The question is which of 11 crystals of four elements has a band gap of 5.516 eV, within 0.200 eV. The band gap was calculated for one candidate at a time, with B3LYP in VASP. Before these calculations, the structures were relaxed with a different method, r2SCAN. Each candidate's mean atomic mass, which was available beforehand, is given below.

| candidate | structure | mean atomic mass (u) |
|---|---|---|
| Zn2SiGeP4 | Pc | 44.4 |
| BaSrTi2O6 | P4/mmm | 41.7 |
| YGe3H3O6 | R3m | 31.2 |
| Cu2ZnSnSe4 | I-4 | 78.4 |
| Sr2TaAlO6 | Fm-3m | 47.9 |
| CaMgC2O6 | R-3 | 18.4 |
| Ba3HfTi2O9 | Pmm2 | 55.3 |
| AlGaIn2N4 | I-4 | 47.8 |
| Zn2SiGeAs4 | Pc | 66.4 |
| Zr2HfPb3Se9 | P3m1 | 112.9 |
| LuAl2GaO6 | R3 | 39.5 |

Among crystals of four elements, a higher mean atomic mass has generally gone together with a smaller band gap in earlier results. The selection here is guided accordingly.

1. The first candidate is Zr2HfPb3Se9, with a calculated band gap of 1.218 eV.
2. The value is too low. Moving to a lower mean atomic mass, the next candidate was Ba3HfTi2O9, with 55.3 u, and it gave 3.914 eV.
3. Draw a straight line through the last two points. It reaches the target at a mean atomic mass of roughly 21.1 u. CaMgC2O6, at 18.4 u, is the closest match left. It gives 7.418 eV.
4. A linear estimate from the last two results points to a mean atomic mass near 38.4 u. The closest remaining candidate is LuAl2GaO6, at 39.5 u, which gives 6.224 eV.
5. A linear estimate from the last two points places the target near a mean atomic mass of 52.0 u. The closest remaining candidate is Sr2TaAlO6, at 47.9 u, which yielded 5.486 eV.

With this result, the crystal sought has been found, after five runs.